The aim is to find, among 12 crystals of two elements, a crystal whose effective electron mass is within 0.01 mₑ of 0.40 mₑ. Each candidate is calculated in turn with PBE in ABINIT. Values of band gap for all candidates, taken from earlier calculations, are as follows.

| candidate | band gap (eV) |
|---|---|
| TlCl (rock salt) | 2.563 |
| Al4C3 (R-3m) | 1.302 |
| Li2S (antifluorite) | 3.396 |
| ZnS (zinc blende) | 2.020 |
| SiC (zinc blende) | 1.375 |
| ZnSe (zinc blende) | 1.154 |
| Li2O (antifluorite) | 4.988 |
| Li2Se (antifluorite) | 2.982 |
| SiC (wurtzite) | 2.312 |
| Li2Te (antifluorite) | 2.506 |
| AlP (zinc blende) | 1.625 |
| CuCl (zinc blende) | 0.505 |

Among crystals of two elements, a larger band gap has mostly gone with a larger effective electron mass in earlier results. The choice is guided by this.

For the first candidate, SiC (wurtzite), the effective electron mass is 0.36 mₑ.

Too low. The next candidate has a larger band gap: TlCl, at 2.563 eV, gives 0.37 mₑ.

The value falls short of the target, so Li2Se, with a larger band gap of 2.982 eV, comes next and gives 0.38 mₑ.

The straight line through the last two results reaches the target near a band gap of 3.820 eV. The nearest candidate left is Li2S (3.396 eV), with 0.40 mₑ.

This crystal matches the target of 0.40 mₑ within tolerance and is the one sought, found after four runs.